In this search, the setting that changes is the biaxial strain in its plane, and the goal is a band gap of 1.41 eV for Mo3TeS5 (single layer), within 0.02 eV. All runs use PBE in GPAW 26.7.0. Only the following settings can be computed: 0, +0.5, +1 and +2 %.

Starting at 0 %, the calculation returns 1.55 eV. The first run already used a setting at one end of the available range, and its result came out too high. That leaves only settings on one side to try, so the next run uses +1 %. It gives 1.34 eV.

The last two points, joined by a straight line, suggest about +0.67 %. So the next run is at +0.5 %, the nearest setting, with a result of 1.45 eV. The target of 1.41 eV falls in the gap between two neighbouring settings, +0.5 % and +1 %. Both results stay outside the tolerance, so no setting qualifies. The best available is +0.5 %, giving 1.45 eV, while a straight-line estimate between the two points to about +0.68 %.